Looking through lead-doped crystals for a given substitution energy

Here we search among 8 lead-doped crystals for one with a substitution energy of 2.118 eV, within 0.040 eV. Each candidate is calculated in turn with PBEsol in the unnamed code. The table below gives the change in volume per atom for each candidate, as obtained in earlier calculations.

```
candidate      crystal structure                      defect  change in volume (%)
In3AgP2Te2                 P-4m2  Pb-doped, cell of 32 atoms                  1.17
Pt2Bi3Sb                     R-3  Pb-doped, cell of 24 atoms                  0.68
Mo3Sn                      Pm-3n  Pb-doped, cell of 32 atoms                  0.44
Al4Ga2Sb5As                 P3m1  Pb-doped, cell of 48 atoms                  1.51
Y2ScGaN4                     R3m  Pb-doped, cell of 32 atoms                  2.29
Ti2Al2Cu2PtIr              P-4m2  Pb-doped, cell of 32 atoms                  2.13
Ba2In2O5                    Ima2  Pb-doped, cell of 36 atoms                  2.02
SrCuAs                  P6_3/mmc  Pb-doped, cell of 24 atoms                  4.86
```

To choose the next candidate, we rely on a trend seen in earlier results for lead-doped crystals: a larger change in volume per atom mostly comes with a higher substitution energy.

Pb-doped Mo3Sn goes first, with a substitution energy of 1.541 eV. The value is too low. Pb-doped Al4Ga2Sb5As has a larger change in volume per atom, namely 1.51 %, so it comes next, giving 1.228 eV. For Pb-doped Al4Ga2Sb5As the result moved the wrong way, against the rule of thumb, which shows that the change in volume per atom does not settle everything. The search continues. To bring the result up, we choose Pb-doped Ti2Al2Cu2PtIr, whose change in volume per atom is larger at 2.13 %. The calculation gives 2.141 eV. This crystal meets the target of 2.118 eV within the tolerance, which ends the search after three runs.